Setting biaxial strain in the (001) plane so that WMo (Cmmm) has the wanted volume per atom

At which biaxial strain in the (001) plane does the volume per atom of WMo (Cmmm) reach 15.60 Å³, within 0.04 Å³? We answer this with EAM calculations in LAMMPS 22 Jul 2025. We can only run the calculations at -2, -1, 0, +1 and +2 %.

At +1 %, the first result is 15.95 Å³. So far the result is too high. We know that stretching a crystal usually gives it more volume, so the next run uses 0 %. It gives 15.77 Å³. Following a straight line through the two latest results, the target should lie near -0.9 %. The run at -1 %, the nearest setting, gives 15.58 Å³. This is within the tolerance, so the search ends here.